We ask which of 14 crystals that contain zirconium has a maximum zone-centre phonon frequency without LO shift of 208 cm⁻¹, within 20 cm⁻¹. We compute the maximum zone-centre phonon frequency without LO shift for one candidate at a time with PBE in GPAW.

The table gives the mean nearest-neighbour distance of the candidates, taken from earlier calculations.

```json
[
  {"candidate": "ZrTiGe2O6 (P4/mmm)", "mean nearest-neighbour distance (Å)": 2.11},
  {"candidate": "ZrO2 (P4_2/nmc)", "mean nearest-neighbour distance (Å)": 2.07},
  {"candidate": "ZrTiPb2O6 (Pmm2)", "mean nearest-neighbour distance (Å)": 2.04},
  {"candidate": "ZrZn3 (Cu3Au type)", "mean nearest-neighbour distance (Å)": 2.87},
  {"candidate": "MgZr (WC type)", "mean nearest-neighbour distance (Å)": 3.05},
  {"candidate": "ZrW2Mo (P2/m)", "mean nearest-neighbour distance (Å)": 2.76},
  {"candidate": "Zr3Te2S (R32)", "mean nearest-neighbour distance (Å)": 2.81},
  {"candidate": "SrZrO3 (cubic perovskite)", "mean nearest-neighbour distance (Å)": 2.25},
  {"candidate": "ZrC (rock salt)", "mean nearest-neighbour distance (Å)": 2.35},
  {"candidate": "ZrO2 (fluorite)", "mean nearest-neighbour distance (Å)": 2.21},
  {"candidate": "Ba2ZrSnO6 (P4/mmm)", "mean nearest-neighbour distance (Å)": 2.26},
  {"candidate": "ZrB2 (P6/mmm)", "mean nearest-neighbour distance (Å)": 2.07},
  {"candidate": "ZrTaSe2 (P-6m2)", "mean nearest-neighbour distance (Å)": 2.63},
  {"candidate": "BaZrSe3 (P6_3/mmc)", "mean nearest-neighbour distance (Å)": 2.88}
]
```

In earlier results for crystals that contain zirconium, a larger mean nearest-neighbour distance usually accompanies a lower maximum zone-centre phonon frequency without LO shift. Candidates are chosen with this in mind.

Our first candidate, ZrC, yields 421 cm⁻¹.

Since the value is above the target, we try ZrTaSe2, with a larger mean nearest-neighbour distance of 2.63 Å. This gives 282 cm⁻¹.

The last two results define a straight line. It meets the target at a mean nearest-neighbour distance of roughly 2.78 Å. We take ZrW2Mo (2.76 Å), the nearest candidate left, and obtain 254 cm⁻¹.

A linear estimate from the last two results suggests a mean nearest-neighbour distance near 2.97 Å. The closest remaining candidate is MgZr, with 3.05 Å. Its result is 228 cm⁻¹.

This crystal is therefore the one sought, and the search ends.